# A target shear modulus among crystals that contain nickel

The search covers 11 crystals that contain nickel, looking for a shear modulus of 91.31 GPa give or take 3.00 GPa. Each candidate is calculated in turn, with HISS in the unnamed code. From earlier calculations, the candidates have the following values of mean nearest-neighbour distance.

```
candidate	mean nearest-neighbour distance (Å)
NiCuPd4Sn2 (Pmmm)	2.6915
TiNiGe (half-Heusler)	2.4151
Sr2NiCuP2 (P-6m2)	2.5887
Sr2NiCuAs2 (P-6m2)	2.6672
NiGe2 (fluorite)	2.4430
Ti2NiPtGe2 (P-4m2)	2.4581
NiMo3 (Pm-3n)	2.4800
Sr2NiCuSb2 (P-6m2)	2.8250
Ti4NiPt3Ge4 (P-43m)	2.4776
NiSi2 (fluorite)	2.3157
Ti4Ni3PtGe4 (P-43m)	2.4389
```

Among crystals that contain nickel, a larger mean nearest-neighbour distance has mostly gone with a lower shear modulus in earlier results. The search uses this as a guide, within crystals that contain nickel.

First candidate: Ti4NiPt3Ge4. It gives 81.60 GPa. Too low. The next candidate should have a smaller mean nearest-neighbour distance, so Ti4Ni3PtGe4 (2.4389 Å) is tried. It gives 91.42 GPa. This crystal is the one sought. The search is complete after two runs.